Among 9 crystals of space group P-4m2 that contain nitrogen, we want one with an elastic constant C44 of 93.89 GPa, accepting a deviation of up to 4.00 GPa. The candidates are run one by one with PET-OMat-S in UPET. Below are the values of mean nearest-neighbour distance for all candidates, as obtained in earlier calculations.

```
candidate	mean nearest-neighbour distance (Å)
KLiHfN2	2.2462
ScGa5N6	1.9869
ScIn5N6	2.1684
ZnSnN2	2.0759
MgSnN2	2.1027
Ga2PN	2.1263
KLiZrN2	2.2633
ScAl5N6	1.9290
KNbCuN2	2.2496
```

We let earlier results guide the search. For crystals of space group P-4m2 that contain nitrogen, those with a larger mean nearest-neighbour distance have mostly shown a lower elastic constant C44.

The search begins with Ga2PN, with an elastic constant C44 of 82.84 GPa.

Since the value is too low, we picked ZnSnN2, which has a smaller mean nearest-neighbour distance of 2.0759 Å. The result is 94.27 GPa.

This is within the tolerance, so this crystal is the one sought.